The question is at which biaxial strain in the (0001) plane the volume per atom of Ga3Ni2 (P-3m1) comes to 13.9 Å³, within 0.1 Å³. It is settled by PET-OMAD-S calculations run in UPET. Calculations are available at -1, 0, +1 and +2 % and at no other settings.

First run at 0 % gives 13.5 Å³. Stretching a crystal usually gives it more volume. With the current value too low, that points to +2 %, which gives 13.9 Å³. The search ends with this run, as the result lies within the tolerance.